At what share of Se replaced by S does the lattice parameter b of MgCd4HgSe6 (Cm) reach 4.140 Å, to within 0.006 Å? Calculations with PBEsol in VASP answer the question. The calculations can only be run at a fixed set of settings, however: 0, 33.3, 50, 83.3 and 100 %.

We begin at 0 %, which yields 4.306 Å. The search began at an extreme setting, and the result came out too high. That leaves settings on one side only. Trying 50 % next gives 4.211 Å. A linear estimate from the last two runs points to roughly 87 %, so the next run is at 83.3 %, the nearest available, giving 4.155 Å. If the last two results are joined by a straight line, the target lies at about 92 %. The nearest setting available, 100 %, gives 4.123 Å. The search ends without a match. The target of 4.140 Å lies between the results for 83.3 % and 100 %, which are neighbouring settings, but neither comes within the tolerance. The closer of the two is 83.3 %, at 4.155 Å, and a straight line between the two results would reach the target at about 91 %.